# Screening point defects in crystals that contain scandium for a target defect formation energy

We have 11 point defects in crystals that contain scandium and want the one whose defect formation energy is 12.751 eV, give or take 0.600 eV. Each candidate is calculated separately with PBEsol in Quantum ESPRESSO. For each candidate, the outward shift of the neighbours is known from earlier work. The table lists them.

| candidate | crystal structure | defect | mean outward shift of neighbours (Å) |
|---|---|---|---|
| YScInN3 | Imm2 | In vacancy, cell of 29 atoms | 0.14 |
| YScGaN3 | P3m1 | Y-on-Ga antisite, cell of 24 atoms | 0.09 |
| ScGa2InO6 | R3 | Sc-on-In antisite, cell of 40 atoms | -0.05 |
| ScPdSb | Imm2 | Sb vacancy, +0.75% biaxial strain in the (110) plane, cell of 23 atoms | 0.07 |
| YSc2InN4 | P2/m | In-on-Y antisite, cell of 32 atoms | -0.01 |
| YSc2AlO6 | Cm | Al-on-Sc antisite (site 2 of 2), cell of 30 atoms | -0.08 |
| ScIr2 | cubic Laves | Ir-on-Sc antisite, cell of 24 atoms | -0.06 |
| ScAlIn2O6 | R3 | Al vacancy, cell of 39 atoms | 0.21 |
| ScAl2 | cubic Laves | Sc vacancy, cell of 23 atoms | 0.01 |
| Sc2AlGaO6 | R3 | Sc vacancy (site 2 of 2), cell of 39 atoms | 0.18 |
| ScAuGe | P6_3mc | Au-on-Sc antisite, cell of 36 atoms | -0.01 |

Looking at earlier results for point defects in crystals that contain scandium, the ones with a larger outward shift of the neighbours mostly show a higher defect formation energy, so the outward shift of the neighbours serves as a guide in the choice.

1. I started with the In vacancy in YScInN3, which gives 4.911 eV.
2. We are below the target, so I chose the Al vacancy in ScAlIn2O6, which has a larger outward shift of the neighbours (0.21 Å). The calculation gives 12.944 eV.

So this crystal is the one, found after two runs.